We ask at which biaxial strain in the (001) plane the in-plane stress of TiS3 (P2_1/m) reaches -2.196 GPa, within 0.200 GPa, and answer this with calculations using PET-MAD-S 1.6+D3(BJ) in UPET 0.3.1. We restrict the runs to -1.5, -0.75, +0.75 and +1.5 %, and no intermediate settings are computed.

We begin at -0.75 % and obtain -1.124 GPa.

The search now has a value that is too high. Because more stretching needs more tensile stress, it turns to -1.5 %, and this run produces -2.332 GPa.

This is within the tolerance of the target value, so the search ends.